Search among crystals that contain germanium for a crystal with a prescribed maximum zone-centre phonon frequency without LO shift

The question addressed was which of 14 crystals that contain germanium attains a maximum zone-centre phonon frequency without LO shift of 1042 cm⁻¹, within 20 cm⁻¹. The maximum zone-centre phonon frequency without LO shift was calculated successively for single candidates, using PET-MAD-S 1.6 with UPET.

The mean nearest-neighbour distance of each candidate is known from earlier calculations and is listed below.

| candidate | mean nearest-neighbour distance (Å) |
|---|---|
| Si2GeP4 (P2_1/m) | 2.246 |
| Mo2Si3Ge (Amm2) | 2.587 |
| MgGeAs2 (I-42d) | 2.487 |
| LaPt2GeSn (Pmm2) | 2.723 |
| ZrMoSi3Ge (Amm2) | 2.671 |
| GePbC2 (P3m1) | 2.076 |
| Ge2SnPb5C4 (P3m1) | 2.415 |
| HfNbSiGe (Pmmm) | 2.662 |
| LiHfGe (I4/mmm) | 2.703 |
| Ti8Si7Ge (Fmmm) | 2.606 |
| Si4GeSnN8 (Pm) | 1.764 |
| Si5Ge8Pb3 (Pmm2) | 2.488 |
| GeSb2Te2Se2 (Imm2) | 2.700 |
| TiNbSi2Ge2 (F222) | 2.580 |

In earlier results for crystals that contain germanium, candidates with a larger mean nearest-neighbour distance mostly showed a lower maximum zone-centre phonon frequency without LO shift. The search is directed accordingly. The first candidate was LaPt2GeSn, for which a maximum zone-centre phonon frequency without LO shift of 208 cm⁻¹ was obtained. The value falls short of the target. Accordingly, Si4GeSnN8, whose mean nearest-neighbour distance is smaller at 1.764 Å, was calculated next and yielded 1050 cm⁻¹. This crystal is therefore the one that was sought, and the search is ended.